Our task is to locate the biaxial strain in the (0001) plane that brings the volume per atom of Zr3Hf2Se3S7 (P3m1) to 22.51 Å³, within 0.10 Å³, by means of rev-vdW-DF2 calculations in VASP 6.6.1. Only the settings -3, -1.5, 0, +1.5 and +3 % may be used for runs. Intermediate values are not accessible.

At +1.5 %, the initial run gives 23.58 Å³. Because stretching a crystal usually gives it more volume, a result that is too high tells us on which side of the current setting to look. The next run uses 0 % and yields 23.04 Å³. A straight line through the last two runs reaches the target at about -1.5 %. The nearest available setting is -1.5 %, which gives 22.51 Å³. This agrees with the target within the tolerance, and the search concludes.